Among 11 crystals that contain niobium, we looked for a density of 6.622 g/cm³, within 0.300 g/cm³. The density was computed with PBEsol in VASP 6.6.1 for one candidate at a time. The mean atomic mass of each candidate is known and given in the table.

```
candidate          mean atomic mass (u)
NbGaSe2O2 (Cmmm)                  58.76
NbVO5 (Cm)                        31.98
Ta3Nb3Si2 (R32)                  109.72
ZrNbO4 (P-4m2)                    41.35
NbWSi3C5 (P3m1)                   42.11
Li4ScNbN4 (P2/m)                  22.16
HfTiTaNbB8 (Pmmm)                 48.89
NbCrO4 (Cmmm)                     34.82
TiNb4CN4 (C2/m)                   48.75
Ta2NbVC2 (P3m1)                   88.30
Ta4Nb3C7 (R3m)                    77.61
```

Among crystals that contain niobium, a higher mean atomic mass mostly goes with a higher density, according to earlier results. This trend guided the search. The first calculation, for Li4ScNbN4, gives 3.923 g/cm³. To raise the result, we chose HfTiTaNbB8, whose mean atomic mass is higher (48.89 u). This gives 8.945 g/cm³. A linear estimate places the target near a mean atomic mass of 36.53 u. The closest remaining candidate is NbCrO4, with 34.82 u, which gives 5.437 g/cm³. The linear estimate for the mean atomic mass is 39.57 u. Among those left, ZrNbO4 is closest, at 41.35 u. Its value is 6.431 g/cm³. This crystal meets the target of 6.622 g/cm³, and the search ends.